This search determines the biaxial strain in the (100) plane that gives HfTi2VS8 (Pmmm) a maximum atomic spin moment of 1.153 μB within 0.008 μB. Each run is a PBE calculation in VASP. Results can be obtained for -2, -1, 0, +1 and +2 %, and for no setting in between or beyond.

The initial run is at 0 %. It gives 1.093 μB. This is below the target, and one run does not show which direction raises it, so a second run is made at -2 %. It gives 1.150 μB. This run is within the tolerance. No further settings are tried.